### Adjusting the thickness of a film with (11-20) faces to reach a target density of states near the Fermi level in ZrHfN2 (P-6m2)

At which thickness of a film with (11-20) faces does the density of states near the Fermi level of ZrHfN2 (P-6m2) come to 0.63 states/eV per atom, within 0.01 states/eV per atom? This is found out here by a series of calculations with LDA, carried out in Quantum ESPRESSO. Calculations can be run only at the following settings: 4.7, 6.2, 7.8 and 9.4 Å.

First, the calculation is run at 6.2 Å, giving 0.60 states/eV per atom.

This value is too low. From a single run it cannot be told in which direction to go, so a second run is made at 7.8 Å. It gives 0.54 states/eV per atom.

The last step went in the wrong direction, so the next run is made on the other side, at 4.7 Å. It gives 0.64 states/eV per atom.

This is within the tolerance, so the search is complete.